Target: an ionisation energy of 8.142 eV, within 0.200 eV, among 12 films that contain silicon. Candidates are calculated sequentially with PBEsol in VASP 6.6.1.

Each candidate's mean nearest-neighbour distance has already been calculated. The values are summarised in the table below.

| candidate | crystal structure | film | mean nearest-neighbour distance (Å) |
|---|---|---|---|
| TiSiC2(10-10) | P6_3mc | 11.2 Å | 1.8980 |
| Si2GeSnC2(010) | Cm | 6.9 Å | 1.9675 |
| HfSiO4(110) | I4_1/amd | 9.3 Å | 1.7175 |
| MgSiO3(11-20) | R3c | 7.3 Å | 1.7370 |
| SiO2(0001) | P3_121 | 5.5 Å | 1.5784 |
| Si2Ge2PN3O2(100) | – | 10 Å, P at the surface | 1.7365 |
| SnSiO4(010) | Pc | 10.7 Å | 1.6859 |
| Al4SiO8(001) | C2/m | 22.1 Å | 1.7688 |
| NaSi2N3(110) | Cmc2_1 | 4.8 Å | 1.8071 |
| ZrSiC2(10-10) | P6_3mc | 14.2 Å | 1.9423 |
| SrCaAl4Si4(11-20) | – | 8 Å, Ca at the surface | 2.5909 |
| Si2CSO(010) | Cc | 6.2 Å | 1.7818 |

For films that contain silicon, earlier calculations indicate that a lower ionisation energy mostly accompanies a larger mean nearest-neighbour distance. The candidates are ranked accordingly. We begin with Si2Ge2PN3O2(100), which gives 5.721 eV. The last result is short of the target, so the search moves to SiO2(0001), which has a smaller mean nearest-neighbour distance (1.5784 Å). It returns 8.253 eV. That matches the target within the tolerance, and the search stops.